Looking through crystals of four elements for the right elastic constant C12

Among 13 crystals of four elements, I looked for one with an elastic constant C12 of 78.38 GPa, within 6.00 GPa, calculating one at a time with PET-OMat-S in UPET.

The table below collects the mean nearest-neighbour distance of the candidates from earlier calculations.

| candidate | structure | mean nearest-neighbour distance (Å) |
|---|---|---|
| Li2ZrMoO6 | R3 | 1.952 |
| Al3GaSb2As2 | P-4m2 | 2.572 |
| AlCo4Ni2Pt | R-3m | 2.419 |
| TaNb4C2N3 | P-6m2 | 2.246 |
| Al2GaAsN2 | I-4m2 | 2.042 |
| Al2Ga3In3As8 | P3m1 | 2.531 |
| ZrTiTaN3 | P3m1 | 2.191 |
| Sr2ZrTaO6 | P4/mmm | 2.212 |
| TiWSiC3 | P3m1 | 1.963 |
| Cd2Ni6HgPb3 | P-6m2 | 2.662 |
| Cd5TeSe2S2 | R3m | 2.637 |
| MnCrSeS | P3m1 | 2.510 |
| K3BaSe2Br | P4/mmm | 3.289 |

The guide here was a trend from earlier results for crystals of four elements, in which a larger mean nearest-neighbour distance mostly comes with a lower elastic constant C12.

Al3GaSb2As2 came first and gave 21.56 GPa. That is too low, so the next candidate needed a smaller mean nearest-neighbour distance: Sr2ZrTaO6, with 2.212 Å. It gave 79.14 GPa. The target is met by Sr2ZrTaO6, with 79.14 GPa, and the search needed two runs.